The question addressed here is at which share of O replaced by As the distance to the site's neighbours of BaZrO3 (cubic perovskite) comes to 2.63 Å, allowing a deviation of 0.02 Å. Calculations with PET-OMat-S, run in UPET, are used to answer it. Runs can be carried out at 0, 4.17, 8.33 and 16.67 % and at no other settings.

The initial run is made at 16.67 % and gives 2.67 Å.

The search began at one end of the settings, where the result turned out too high. Only one direction was left open after that, and the following run, at 4.17 %, gave 2.51 Å.

The results at 4.17 % and 16.67 % bracket the target. The next calculation is therefore done at 8.33 %, in between, and yields 2.62 Å.

With this the search was complete, since the result is within the tolerance.

The interpolated setting for exactly 2.63 Å lies at about 10.00 %.